# Picking out a crystal of wanted minimum direct gap from crystals of space group Pm that contain nitrogen

We search 11 crystals of space group Pm that contain nitrogen for one with a minimum direct gap of 2.602 eV, within 0.100 eV, computing candidates one by one with HSE06 in VASP. Geometries were relaxed with PBE before the runs reported here.

Known values of mean atomic mass for all candidates:

\begin{tabular}{lr}
\hline
candidate & mean atomic mass (u) \\
\hline
ScAl2InN4 & 34 \\
Al2InBN4 & 29 \\
YAl2BN4 & 26 \\
AlGaIn2N4 & 48 \\
Al3BN4 & 18 \\
Si3Ge3N8 & 30 \\
ScIn2BN4 & 43 \\
ScGa2BN4 & 31 \\
ScGa2InN4 & 44 \\
YScAl2N4 & 30 \\
Al2BAsN4 & 24 \\
\hline
\end{tabular}

For crystals of space group Pm that contain nitrogen, earlier results mostly pair a higher mean atomic mass with a smaller minimum direct gap. Candidates are picked with this in mind.

A first run on AlGaIn2N4 yields 1.902 eV.

The value lies below the target. Next is ScGa2InN4, whose mean atomic mass of 44 u is lower, and it gives 2.561 eV.

With this result, the crystal that was looked for is found after two runs.